### Screening point defects in crystals that contain antimony by defect formation energy

Which of 13 point defects in crystals that contain antimony has a defect formation energy of 1.455 eV, to within 0.200 eV? We calculate the defect formation energy one candidate at a time with PET-OMat-S in UPET.

The table below lists the maximum shift of a host atom of each candidate, taken from earlier calculations.

| candidate | crystal structure | defect | max. shift of a host atom (Å) |
|---|---|---|---|
| GaInSbP | R3m | P-on-Sb antisite, cell of 28 atoms | 0.222 |
| Ga4Sb3As | P3m1 | As-on-Sb antisite (site 1 of 3), cell of 32 atoms | 0.159 |
| GaIn2SbAs2 | P-3m1 | Sb vacancy, −0.8% biaxial strain in the (0001) plane, cell of 23 atoms | 0.566 |
| AlGaInSb3 | P3m1 | Al vacancy, cell of 23 atoms | 2.078 |
| Al3SbAsP | P3m1 | Al vacancy (next to 3 P and 1 Sb), cell of 23 atoms | 0.551 |
| Ti3Sb | Pm-3n | H interstitial, cell of 33 atoms | 0.049 |
| VCoSb | half-Heusler | Co-on-V antisite, cell of 24 atoms | 0.078 |
| Mg2GaIr4Sb | R-3m | Mg-on-Sb antisite, cell of 32 atoms | 0.056 |
| In4SbAsP2 | Amm2 | As-on-In antisite (next to 2 P and 2 Sb), cell of 32 atoms | 0.108 |
| Al4SbAs3 | P-42m | As vacancy (site 1 of 2), +1.5% biaxial strain in the (001) plane, cell of 63 atoms | 0.526 |
| ScAlSb2 | R3m | Sc-on-Al antisite, cell of 28 atoms | 0.180 |
| Al2GaSb3 | P3m1 | Al vacancy (site 2 of 2), cell of 23 atoms | 0.306 |
| AlGa5Sb3P3 | P3m1 | Sb-on-P antisite (site 3 of 3), cell of 36 atoms | 0.267 |

Earlier results for point defects in crystals that contain antimony show that those with a larger maximum shift of a host atom mostly have a higher defect formation energy. This guides the choice of candidates.

We start with the H interstitial in Ti3Sb, which gives -0.703 eV.

The result is below the target. Next is the Sb vacancy in GaIn2SbAs2, with a larger maximum shift of a host atom of 0.566 Å, which gives 0.048 eV.

This is too low, so we go to a crystal with a larger maximum shift of a host atom: the Al vacancy in AlGaInSb3, whose maximum shift of a host atom is 2.078 Å. It gives 1.864 eV.

To sum up the search: to reach 1.455 eV, the wanted crystal would need a maximum shift of a host atom somewhere between 0.566 Å and 2.078 Å. This follows from the rule we used and from the results we already have. Among the candidates not yet tried, none has a maximum shift of a host atom in that range, so we end the search here. The best we reached was 1.864 eV, for the Al vacancy in AlGaInSb3.